Which of 14 crystals that contain strontium has a formation energy of -1.887 eV/atom, within 0.100 eV/atom? The candidates are calculated one by one with MACE-MPA-0 in MACE. Values of the volume per atom, known from earlier calculations, are tabulated below for all candidates.

```
candidate         structure  volume per atom (Å³)
SrHf2PbO6             Fm-3m                  14.3
SrCu2Sb2             P4/nmm                  23.0
SrTaNO2                Ama2                  13.4
SrSi2                P4_132                  23.3
Sr2RuSnO6              I4/m                  13.2
SrCo2AsP             P4/mmm                  17.5
SrCaCu2O4            P4/mmm                  12.8
Sr2MgReO6             Fm-3m                  12.8
Ba2Sr2Zr2SnPbO12      P-4m2                  15.2
SrSc2HfO6            Pmc2_1                  12.4
SrGa2Pd2             I4/mmm                  20.9
SrSn2PbO6              I4mm                  14.1
BaSrHfTiO6             Pmm2                  13.8
Sr2MgOsO6             Fm-3m                  12.7
```

For crystals that contain strontium, earlier results indicate that the formation energy is mostly higher where the volume per atom is larger. The choice of the next candidate follows this.

The search begins with Sr2RuSnO6, which gives -2.102 eV/atom.

As the value falls short of the target, the next candidate is chosen with a larger volume per atom. This is SrSn2PbO6 (14.1 Å³), which yields -1.934 eV/atom.

This crystal is therefore the one sought, and the search ends.